The question is which of 12 crystals of space group P3m1 reaches a maximum zone-centre phonon frequency without LO shift of 413.1 cm⁻¹, within 20.0 cm⁻¹. Candidates are calculated one after another using PET-OMat-S in UPET 0.3.1. The candidates, with bulk modulus as known from earlier calculations:

| candidate | bulk modulus (GPa) |
|---|---|
| Si4Ge3Sn5 | 50 |
| AlGeP | 72 |
| Co3Ni4Ge4 | 166 |
| VMoP2 | 185 |
| Zn4TeSeS2 | 56 |
| FeCo2Ni | 155 |
| NiPd2IrSi2 | 150 |
| Hf3Al2W3C4 | 198 |
| Mg2Cu4Te3S3 | 55 |
| AlGa2N3 | 175 |
| VMoSi2C4 | 202 |
| Si3Sn2C | 74 |

In crystals of space group P3m1, bulk modulus is a useful guide, since earlier results mostly pair a higher bulk modulus with a higher maximum zone-centre phonon frequency without LO shift.

First candidate: VMoP2, with a maximum zone-centre phonon frequency without LO shift of 450.1 cm⁻¹.

Since the value is too high, AlGa2N3 is tried next for its lower bulk modulus of 175 GPa. It gives 736.2 cm⁻¹.

AlGa2N3 breaks the rule of thumb: its result lies further from the target. The bulk modulus does not settle everything, and the search continues. Since the value is too high, AlGeP is tried next for its lower bulk modulus of 72 GPa. It gives 424.8 cm⁻¹.

Found after three runs: this crystal is within the tolerance of the target value.